Identifying a crystal with a prescribed width of the top valence band among crystals with the zinc-blende structure

The goal was to identify which of 11 crystals with the zinc-blende structure has a width of the top valence band of 2.51 eV to within 0.20 eV. For this purpose, the width of the top valence band was calculated with PBE in the unnamed plane-wave code, one candidate after another. The candidates and their volume per atom, taken from earlier calculations, are summarised in the following table.

```
candidate	volume per atom (Å³)
BeTe	22.7
KCl	44.1
BiB	21.1
YP	31.1
CsI	83.5
BN	6.0
AlN	10.7
GaN	11.8
BeS	14.5
AlSb	30.2
PbTe	49.3
```

Earlier results for crystals with the zinc-blende structure link a larger volume per atom to a smaller width of the top valence band in most cases, and this tendency served as a guide in choosing among them.

1. The search started with GaN, whose width of the top valence band comes out as 3.50 eV.
2. The value exceeds the target, and we therefore selected BeTe, whose volume per atom of 22.7 Å³ is larger. Its calculation gives 3.12 eV.
3. Going by a linear estimate through the last two results, the target lies at a volume per atom near 40.2 Å³. Among the remaining crystals, KCl is closest with 44.1 Å³, and it gives 0.03 eV.
4. A straight line through the last two results puts the target at a volume per atom of about 26.9 Å³. Of those left, AlSb comes nearest (30.2 Å³), and it gives 2.59 eV.

This crystal is therefore the one sought, and the search ended after four runs.